## Finding the biaxial strain in the (110) plane that gives GaP (zinc blende) a chosen minimum direct gap

Let's find the biaxial strain in the (110) plane at which the minimum direct gap of GaP (zinc blende) hits 2.81 eV, within 0.01 eV. We use VASP with G0W0@PBE for each run. We took the structures as relaxed with PBEsol and did not relax them again. Keep in mind that runs are possible only at -0.5, 0, +0.5 and +1 %, and at no other setting.

At 0 %, our first calculation comes out at 2.78 eV.
The result is too low, and we need a second point to know which way to move. At +0.5 % we get 2.67 eV.
We moved away from the target there. So the next run is on the other side, at -0.5 %, and gives 2.82 eV.
Close enough, so no further runs are needed.

Laid out in order, the runs look like this.

```
strain (%)  minimum direct gap (eV)
0                              2.78
0.5                            2.67
-0.5                           2.82
```